**A screen of crystals that contain lead for a given elastic constant C12**

We look for an elastic constant C12 of 48.1 GPa, within 3.0 GPa, among 8 crystals that contain lead. Each candidate is calculated separately. The method is PBEsol, the program VASP. The table shows the mean nearest-neighbour distance for each candidate. These values come from earlier calculations.

| candidate | structure | mean nearest-neighbour distance (Å) |
|---|---|---|
| ZrTiPb2O6 | Fm-3m | 2.14 |
| CaPbO2 | P-6m2 | 2.45 |
| Si3PbC4 | P3m1 | 1.91 |
| Li4PbSe2I2 | P4/mmm | 2.66 |
| GeSn2Pb | P-4m2 | 2.74 |
| TlPbI3 | cubic perovskite | 3.34 |
| ZrHfPb2O6 | R3m | 2.11 |
| HgPbSe2 | P4/mmm | 2.94 |

For crystals that contain lead, earlier results link mean nearest-neighbour distance and elastic constant C12. Where the mean nearest-neighbour distance is larger, the elastic constant C12 is mostly lower. This helps us pick candidates.

Our first choice is Si3PbC4. The calculated elastic constant C12 is 93.8 GPa. The result is too high. A crystal with a larger mean nearest-neighbour distance should help. We choose CaPbO2, at 2.45 Å, and get 91.8 GPa. Too high. We need a larger mean nearest-neighbour distance, so we take HgPbSe2 (2.94 Å). It gives 56.8 GPa. The value is above the target. Next comes TlPbI3, whose mean nearest-neighbour distance is larger at 3.34 Å. The result is 4.0 GPa. This search finds no crystal. The results so far suggest a mean nearest-neighbour distance between 2.94 Å and 3.34 Å. The rule of the search suggests the same. But no candidate left to try lies in that range. Of all results, HgPbSe2 came closest, at 56.8 GPa.